# A target maximum zone-centre phonon frequency without LO shift among crystals of four elements

The task is to find, among 12 crystals of four elements, a crystal whose maximum zone-centre phonon frequency without LO shift is 251.46 cm⁻¹ to within 20.00 cm⁻¹. I run PET-MAD-S 1.6+D3(BJ) calculations in UPET 0.3.1 for one candidate after another.

The mean atomic mass of each candidate is already known and is listed below.

| candidate | structure | mean atomic mass (u) |
|---|---|---|
| BiSbTe2Se | Cm | 132.98 |
| Al2InAsP2 | P3m1 | 50.94 |
| Ga3SbAsP | P3m1 | 72.80 |
| Rb4SrSe2F2 | P4/mmm | 69.49 |
| In4TeSeS2 | Cm | 91.25 |
| LiAgSb2F12 | R-3m | 36.64 |
| Cd3HgSe2S2 | Pmm2 | 94.99 |
| BiSb3Te2Se4 | Cm | 114.53 |
| Ga4Tl4Se7S | Pm | 105.08 |
| TiSi4GeN8 | F-43m | 24.64 |
| ZrSn3Se4S4 | P3m1 | 74.29 |
| Sb2SeSI2 | P2_1/m | 101.39 |

Among crystals of four elements, a higher mean atomic mass mostly goes with a lower maximum zone-centre phonon frequency without LO shift, as earlier results show. This tells me which candidate to try.

1. First I calculate Ga3SbAsP, which gives 347.98 cm⁻¹.
2. That is too high, so I turn to a crystal with a higher mean atomic mass: Cd3HgSe2S2, whose mean atomic mass is 94.99 u. It gives 268.45 cm⁻¹.

With this crystal I have found the one with 251.46 cm⁻¹, after two runs in all.